## Searching crystals of space group P3m1 for a target density of states near the Fermi level

Search among 12 crystals of space group P3m1 for a density of states near the Fermi level of 0.262 states/eV per atom within 0.020 states/eV per atom, calculating one candidate at a time with r2SCAN in the unnamed code. Structures were relaxed beforehand with rVV10.

Mean atomic mass, already known, for each candidate:

| candidate | mean atomic mass (u) |
|---|---|
| GaGe2SbTe5 | 108.30 |
| AlGaSbN | 58.12 |
| AlBPN | 20.69 |
| AlBSbN | 43.39 |
| Si3Ge2Sn2C3 | 50.30 |
| ScGaGe2Te5 | 99.77 |
| TaSi2SnC2 | 63.31 |
| ReMoTe3S | 116.17 |
| Ti3GeSnC3 | 46.37 |
| AlBAsN | 31.68 |
| Nb3GeSnC3 | 63.26 |
| Ga3InSbN3 | 60.97 |

In earlier results for crystals of space group P3m1, the density of states near the Fermi level is mostly higher when the mean atomic mass is higher. This is used to pick candidates.

1. Run 1 is AlBPN, with density of states near the Fermi level at 0.197 states/eV per atom.
2. The value lies below the target, and a candidate with a higher mean atomic mass is taken: AlBSbN (43.39 u), which gives 0.158 states/eV per atom.
3. Contrary to the guide, AlBSbN is further off. Mean atomic mass alone does not set the result. Continuing. Since the result was too low, I moved to a crystal with a higher mean atomic mass, AlGaSbN (58.12 u), and got 0.271 states/eV per atom.

That meets the target. The search ends with this crystal after three runs.